The pressure that gives WMo3Se2S6 (Imm2) a chosen lattice parameter c

Calculations with r2SCAN+rVV10, run in VASP 6.6.1, were used to find the pressure that brings the lattice parameter c of WMo3Se2S6 (Imm2) to 5.5457 Å, allowing a deviation of 0.0020 Å. For this question the available runs cover 0, 0.5, 1 and 2 GPa only.

A first calculation at 0 GPa returns 5.5527 Å. So far the result is too high. It is known that pressure usually shortens the lattice parameters, so 0.5 GPa is the natural next step, and it gives 5.5449 Å. This meets the target of 5.5457 Å within the tolerance, and the search is complete.